MgZnSi2N4 (P2_1): adjusting the strain along [001] under uniaxial stress to match a given band gap

The task: find the strain along [001] under uniaxial stress at which MgZnSi2N4 (P2_1) has a band gap of 3.73 eV, give or take 0.01 eV. Each trial is a PBE calculation run in VASP 6.6.1. Only the settings -4.5, -3, -1.5 and 0 % are open to us, so we work with these.

As a starting point we take −1.5 %, which gives 3.59 eV.
We are below the target and need a second point to find the direction. At −3 %, the result is 3.67 eV.
The last two runs define a straight line that meets the target at around −4.1 %. At −4.5 %, the closest setting, we get 3.73 eV.
That is within the tolerance of the target, so no further runs are needed.

The runs described above are summarised below, from first to last.

```
strain (%)  band gap (eV)
−1.5                 3.59
−3                   3.67
−4.5                 3.73
```